We look for a transverse speed of sound of 1.867 km/s, within 0.080 km/s, among 11 crystals of space group Cmmm. Each candidate gets its own PBEsol calculation in the unnamed plane-wave code. For each candidate, the volume per atom is known from earlier calculations. The table shows these values.

```
candidate,volume per atom (Å³)
Ba2Cu3O5,14.62
SnPb3Te4,32.86
Zr3GeO8,11.88
AlRe2B2,10.52
NbWO4,11.30
MnCd2Re5Ge4,17.44
TiTaMo4,15.66
AgMo,15.75
NbWMo2,15.89
Zr3VC4,11.71
ZrHfTi2N2,13.70
```

Among crystals of space group Cmmm, those with a larger volume per atom mostly have a lower transverse speed of sound. We use this trend to choose the next candidate.

1. NbWO4 is calculated first and gives 3.874 km/s.
2. Too high. Next comes MnCd2Re5Ge4, whose volume per atom is larger at 17.44 Å³. Its result is 2.691 km/s.
3. Since the result is too high, the next choice is SnPb3Te4, with a larger volume per atom of 32.86 Å³. The calculation gives 1.891 km/s.

This crystal is the one we were looking for. The search ends after three runs.